Which share of Al replaced by Ga puts the density of AlN (zinc blende) at 3.94 g/cm³, within 0.10 g/cm³? Calculations with PBE in the unnamed plane-wave code settle it. Runs are only available at 0, 25, 50, 75 and 100 %.

A first run at 100 % gives 5.91 g/cm³. The value from the first run, at the edge of the available settings, is too high. That leaves one direction only, and 75 % gives 5.28 g/cm³. A linear estimate from the last two runs points to about 22 %, so I ran the nearest setting, 25 %: 3.92 g/cm³. This is within the tolerance, and the search is done.